# Finding the thickness of a film with (100) faces that sets the work function of HfSiTe (P4/nmm)

Which thickness of a film with (100) faces brings the work function of HfSiTe (P4/nmm) to 4.372 eV within 0.008 eV? Runs with PBE in Quantum ESPRESSO answer this. The available settings are 3.7, 5.5, 7.3 and 9.1 Å. No other settings can be run.

The first run, at 7.3 Å, gives 4.295 eV. Below target. With only one run the direction is unclear, so we test 5.5 Å, which gives 4.330 eV. Right direction, but too short. We continue to 3.7 Å and get 4.371 eV. The result meets the tolerance. We stop here.